### Screening films with (11-20) faces for a target ionisation energy

Goal: among 10 films with (11-20) faces, find one with an ionisation energy of 5.564 eV within 0.070 eV. The ionisation energy is computed with r2SCAN+D3(BJ) in the unnamed plane-wave code for one candidate after another. Before these calculations, all structures had been relaxed with r2SCAN.

Earlier calculations give the band gap for each candidate, as follows.

| candidate | crystal structure | film | band gap (eV) |
|---|---|---|---|
| Ga3InSb2As2(11-20) | P3m1 | 10.7 Å | 0.9 |
| Zn2Cd3Se2S3(11-20) | R3m | 8.1 Å | 2.1 |
| CdSnO3(11-20) | R-3 | 11.0 Å | 1.6 |
| Zn5Te4Se(11-20) | R3m | 6.4 Å | 2.0 |
| ScGa3C3(11-20) | P-6m2 | 8.6 Å | 0.6 |
| LuGaO3(11-20) | R3c | 8.1 Å | 3.1 |
| ZnCdSeS(11-20) | R3m | 10.0 Å | 2.0 |
| In5P3N2(11-20) | R3m | 7.8 Å | 0.9 |
| ZnCdTe2(11-20) | P3m1 | 13.3 Å | 1.9 |
| In3AsP2(11-20) | P3m1 | 8.5 Å | 1.5 |

For films with (11-20) faces, earlier results link a larger band gap to a higher ionisation energy in most cases. That guided which candidate I took.

First run: ScGa3C3(11-20), giving 4.008 eV. That is too low, so the next candidate should have a larger band gap. I chose ZnCdTe2(11-20), whose band gap is 1.9 eV. It gives 5.500 eV. That matches the target of 5.564 eV, and the search ends after two runs.